**Search among crystals that contain zirconium for a wanted transverse speed of sound**

Among 9 crystals that contain zirconium, we looked for a crystal with a transverse speed of sound of 4.767 km/s, within 0.060 km/s. Each candidate was calculated separately with SevenNet-0 in SevenNet 0.13.0. The mean atomic mass of each candidate was already known and is listed below.

| candidate | structure | mean atomic mass (u) |
|---|---|---|
| Y3ScZrHfO10 | Cm | 46 |
| Zr2HfWSi4 | Pm | 82 |
| Zr2Hf2O | P4/mmm | 111 |
| ZrTiCN | P4/mmm | 41 |
| ZrTaSi2Ge2 | C2 | 79 |
| ZrHfSnS6 | P3m1 | 65 |
| ZrTaVN3 | P-6 | 61 |
| ZrN | rock salt | 53 |
| ZrAs | rock salt | 83 |

Previous results for crystals that contain zirconium pointed to a lower transverse speed of sound in those with a higher mean atomic mass, and this served as the guide for the search.

We started with ZrTaVN3, which gave 2.563 km/s. The value fell short of the target, so the search turned to a crystal with a lower mean atomic mass, ZrTiCN at 41 u. The result was 4.735 km/s. That result matched 4.767 km/s within the tolerance, so the search stopped after two runs.